Among 16 crystals that contain oxygen, which one reaches an effective electron mass of 1.18 mₑ within 0.04 mₑ? The effective electron mass is calculated for a single candidate at a time, using PBE in GPAW. Before these calculations, the structures were relaxed with a different method, PBEsol. The following table summarises what earlier calculations tell us about the band gap of each candidate.

```
candidate          band gap (eV)
YNbO4 (P2_1)                2.63
Ti2GeSnO8 (P-1)             1.49
AlCuO2 (R-3m)               1.97
TaSbO5 (P2/m)               0.89
LuScO3 (P-3m1)              3.62
SnSiO4 (C222_1)             3.07
Sr2TiPbO6 (P4mm)            0.89
MgZn3O4 (P3m1)              1.22
BaZrPb2O7 (Imma)            0.65
SnSiO4 (Pc)                 2.66
Li2WSnO6 (P4/m)             2.08
LaLuAl2O6 (Fm-3m)           3.31
Zn2SiSnO6 (R3)              2.41
Sr2ZrSnO6 (P4/m)            3.40
ZrHfPb2O6 (P4mm)            2.20
HfSnO4 (P-4m2)              1.97
```

For crystals that contain oxygen, earlier results suggest that the effective electron mass is mostly larger where the band gap is larger. We let this guide the search.

The first candidate is MgZn3O4, and its effective electron mass comes out as 0.21 mₑ.

To bring the result up, we choose LuScO3, whose band gap is larger at 3.62 eV. The calculation gives 1.18 mₑ.

So this is the crystal in question, and no further candidates need to be checked.